To find the biaxial strain in the (010) plane that gives ZrSi (Cmcm) a Fermi velocity of 5.321 ×10⁵ m/s (within 0.030 ×10⁵ m/s), I ran a series of LDA calculations in CP2K. The set of settings is fixed at -2.25, -1.5, -0.75 and 0 %, and runs outside that set are not possible.

At 0 % the result is 5.106 ×10⁵ m/s. At an end of the range, the first value was too low. There is nothing further out to try, so the search steps inward to -1.5 %, where the value is 5.492 ×10⁵ m/s.

Drawing a straight line through the last two points puts the target near -0.84 %. I used -0.75 %, the closest available setting, and got 5.305 ×10⁵ m/s. This is within tolerance. The answer is -0.75 %, with 5.305 ×10⁵ m/s against the target of 5.321 ×10⁵ m/s, found in three runs.